# Which biaxial strain in the (001) plane gives Mg2SiO4 (spinel) the wanted volume per atom

The aim was to find the biaxial strain in the (001) plane at which the volume per atom of Mg2SiO4 (spinel) reached 9.765 Å³, within 0.020 Å³. Calculations with rigid-ion Morse in LAMMPS were used. Runs were possible only at -1.6, -0.8, 0, +0.8 and +1.6 %.

The first run, at 0 %, gave 9.679 Å³. The last value came out too low. As stretching a crystal usually gives it more volume, the appropriate side was clear, and +0.8 % produced 9.770 Å³. This was within the tolerance, and the search for 9.765 Å³ ended after two runs. By interpolation, the exact target of 9.765 Å³ lay at about +0.756 %.